Finding the biaxial strain in the (001) plane at which Sr2ZnS3 (Pnma) reaches a chosen strain normal to the plane

For Sr2ZnS3 (Pnma), the question is what biaxial strain in the (001) plane gives a strain normal to the plane of −0.891 %, within 0.200 %. Runs at different settings were calculated in VASP with PBE. No settings other than -2.4, -1.2, +1.2 and +2.4 % can be used in the calculations.

The value at +2.4 %, the first setting tried, is −1.748 %.

At this stage the value is too low. Since a crystal that is stretched in a plane usually gets thinner across it, the search moved to +1.2 %, and the calculation there gave −0.905 %.

This meets the target of −0.891 % within the tolerance, and the search ends.